# OsO2 (rutile) and the thickness of a film with (100) faces needed for a target work function

This search asks which thickness of a film with (100) faces gives OsO2 (rutile) a work function of 5.54 eV, to within 0.01 eV. Each step is a PBEsol calculation in GPAW 26.7.0. We can compute the crystal only at 4.5, 6.7, 8.9 and 11.2 Å.

Starting at 6.7 Å, we get 5.47 eV. The value falls short, but a single point gives no direction. A second run at 8.9 Å yields 5.51 eV.

The change moved the result toward the target but not all the way. A run at 11.2 Å gives 5.54 eV. That meets the target of 5.54 eV within the tolerance, so no further runs are needed.